### Pressure and the change in volume per atom of HfPbSO2 (P4/mmm)

We seek the pressure at which HfPbSO2 (P4/mmm) has a change in volume per atom of -7.8 %, within 0.3 %. The answer comes from PET-OMat-S calculations in UPET 0.3.1. Only the settings 3, 6, 9 and 12 GPa are available for runs.

A first run at 6 GPa gives -4.8 %. This is too high. One run does not show which way to go. So a second run is made at 9 GPa. It gives -6.7 %.

Drawing a straight line through the last two results gives about 10.7 GPa. The run at 12 GPa, the nearest setting, yields -8.4 %. The search stops here with no match. The results for 9 GPa and 12 GPa enclose the target of -7.8 %, but neither is close enough. Of the two, 12 GPa is closer, with -8.4 %. A linear estimate puts the target at about 10.9 GPa.